### Finding the biaxial strain in the (10-10) plane that gives BeO (wurtzite) a prescribed band gap

For BeO (wurtzite), the band gap depends on the biaxial strain in the (10-10) plane. The aim is to find the setting that gives 7.36 eV within a tolerance of 0.03 eV, and PBEsol calculations in ABINIT are used for this. Calculations can be carried out at the following settings only: 0, +0.8, +1.6 and +2.4 %.

First, the calculation is carried out at 0 %. The result is 7.53 eV. A result that is too high was obtained at the extreme setting used first. Hence only the settings on the remaining side need be considered. With +0.8 %, the value 7.38 eV is found. The result agrees with the target within the tolerance, so the search is stopped after two runs.